The exercise asked which of 9 crystals of two elements had a minimum direct gap of 2.38 eV, within 0.10 eV. The minimum direct gap was calculated with MGGAC in VASP, one candidate at a time. We took the crystal structures as previously relaxed with r2SCAN+rVV10.

The table below listed the candidates with their mean atomic mass, which was known before the search began.

| candidate | mean atomic mass (u) |
|---|---|
| CS2 (rutile) | 25.4 |
| SnTe (Pnma) | 123.2 |
| PbS2 (P6_3mc) | 90.4 |
| Se2C (Pa-3) | 56.7 |
| CS2 (Pa-3) | 25.4 |
| BN (P6_3/mmc) | 12.4 |
| MgC2 (rutile) | 16.1 |
| PbO (Pbcm) | 111.6 |
| Te2C (Pa-3) | 89.1 |

The choice was guided by earlier results for crystals of two elements: among them, a higher mean atomic mass mostly came with a smaller minimum direct gap.

1. The first candidate was SnTe, whose minimum direct gap came out as 1.00 eV.
2. The last value fell short of the target, so Te2C, with its lower mean atomic mass of 89.1 u, was calculated next, giving 1.63 eV.
3. Treating the last two results as lying on a straight line suggested a mean atomic mass of about 48.5 u, so Se2C, with 56.7 u, was calculated next, yielding 3.00 eV.

After three runs, the search was stopped. The results gathered and the guiding rule placed the mean atomic mass of the wanted crystal between 56.7 u and 89.1 u, but no remaining candidate had a value there. Of the crystals computed, Se2C came closest, with 3.00 eV.